# On the biaxial strain in the (100) plane required for a given Fermi velocity of IrRu3 (Imm2)

The task is to find the biaxial strain in the (100) plane at which the Fermi velocity of IrRu3 (Imm2) reaches 6.17 ×10⁵ m/s, within 0.02 ×10⁵ m/s. This is answered by calculations with PBEsol in VASP 6.6.1. Calculations can be carried out only at the following settings: -1.6, -0.8, 0, +0.8 and +1.6 %.

The first run, at 0 %, gives 6.07 ×10⁵ m/s.
As the value falls short of the target and one point gives no direction, a second calculation is carried out at −1.6 %. It yields 6.26 ×10⁵ m/s.
A straight line through the last two runs reaches the target at about −0.84 %. The nearest available setting is −0.8 %, which gives 6.17 ×10⁵ m/s.
The result agrees with the target of 6.17 ×10⁵ m/s within the tolerance, so the search is complete after three runs.